# GaSe (P6_3/mmc): setting the minimum direct gap by strain along [1-100] under uniaxial stress

This section looks for the strain along [1-100] under uniaxial stress that brings the minimum direct gap of GaSe (P6_3/mmc) to 0.886 eV within 0.010 eV. Each run is an LDA calculation in GPAW. The available settings are -1.5, -0.75, 0, +0.75 and +1.5 %. Nothing in between can be computed.

Our starting point is 0 %, with a result of 0.819 eV. We are below the target and do not yet know which way to go, so we also run at +1.5 %. That gives 0.674 eV. A straight line through the last two runs reaches the target at about -0.69 %. The nearest setting available is -0.75 %, which gives 0.887 eV. That falls within the tolerance, so the search is finished.